# The biaxial strain in the (110) plane at which YTaCu2Si4 (P4mm) reaches a given density

At which biaxial strain in the (110) plane does the density of YTaCu2Si4 (P4mm) reach 6.53 g/cm³, within 0.01 g/cm³? Calculations with MACE-MPA-0 in MACE answer this. The available settings are 0, +0.8, +1.6 and +2.4 %, and no others.

Start at 0 %. The result is 6.67 g/cm³.
The result is too high. Recall that stretching a crystal usually lowers its density. We therefore try +1.6 % and get 6.53 g/cm³.
The result is close enough to 6.53 g/cm³. The search ends after two runs.